Finding the biaxial strain in its plane that gives TiSn2S6 (single layer) the wanted ionisation energy

Using TPSS in VASP, we look for the biaxial strain in its plane at which the ionisation energy of TiSn2S6 (single layer) equals 6.585 eV to within 0.008 eV. Keep in mind that the geometries come from a PBE relaxation carried out beforehand. Keep in mind that calculations are available only at 0, +0.75, +1.5 and +2.25 %, so the answer has to be one of these settings.

We start at 0 % and obtain 6.532 eV. A value that is too low at an extreme setting leaves only one direction open. Accordingly, +1.5 % was examined next, and it gave 6.638 eV. The linear estimate through the last two runs is about +0.75 %. At +0.75 %, the nearest setting available, the result is 6.589 eV. That is within the tolerance, which ends the search after three runs.